I ask which of 13 crystals that contain lead has a band gap of 3.5 eV, within 0.1 eV, and calculate the band gap for one candidate at a time with HSE06 in VASP. The structures used here had been relaxed beforehand with PBE, not with the method of the calculations themselves. For every candidate I already have the mean atomic mass, as the following table shows.

| candidate | structure | mean atomic mass (u) |
|---|---|---|
| SrZrTiPbO6 | Pmm2 | 53 |
| Pb4Te3Se | R-3m | 161 |
| Zr2SiPbO8 | I-4 | 45 |
| BaAl4PbTe8 | P422 | 105 |
| ZrHfPb2O6 | P4mm | 78 |
| ZrHfPb2O6 | P4/mmm | 78 |
| PbTiO3 | P4mm | 61 |
| SiPbO4 | F-43m | 50 |
| GePbO4 | Cmmm | 57 |
| TiPbTeO2 | P4/mmm | 83 |
| SrZr2PbO6 | Pmm2 | 57 |
| BaCa2PbO | P4/mmm | 88 |
| PbTiO3 | I4/mcm | 61 |

Among crystals that contain lead, a higher mean atomic mass has mostly gone with a smaller band gap in earlier results. I let this guide which candidate to try. For SiPbO4, the first candidate, the result is 2.5 eV. The value falls short of the target. Next comes Zr2SiPbO8, with a lower mean atomic mass of 45 u, and it gives 3.5 eV. That meets the target: Zr2SiPbO8 gives 3.5 eV, after two runs in all.